For NaLiTa2O6 (R3), the density depends on the biaxial strain in the (10-10) plane. This search finds the biaxial strain in the (10-10) plane that gives a density of 7.12 g/cm³, within 0.01 g/cm³. The calculations are done with SevenNet-l3i5 in SevenNet. Runs are possible only at the following settings: -3, -2, -1 and 0 %.

At 0 %, the first run gives 6.92 g/cm³. The current value is too low. It is known that stretching a crystal usually lowers its density. The search therefore moves to -2 %, which gives 7.12 g/cm³. The target of 7.12 g/cm³ is reached within the tolerance. The search stops after two runs.